# Finding the pressure at which Ag2PH2Cl (Amm2) reaches a given lattice parameter c

For Ag2PH2Cl (Amm2), the lattice parameter c depends on the pressure. Using PBE+D3(BJ) in VASP, we search for the pressure that gives 10.9324 Å, within 0.0900 Å. Consider only 0, 3, 6 and 12 GPa, since runs at any other setting are not possible here.

The first run, at 0 GPa, gives 12.4788 Å. The value so far is too high. Since pressure usually shortens the lattice parameters, the next setting is 3 GPa. It gives 11.3015 Å. The last step went the right way but not far enough. The next run is at 12 GPa, further on, and gives 10.6282 Å. From the last two runs, a linear estimate gives 7.9 GPa. The run at the nearest setting, 6 GPa, yields 10.9906 Å. The value is accepted. In total, four runs were made.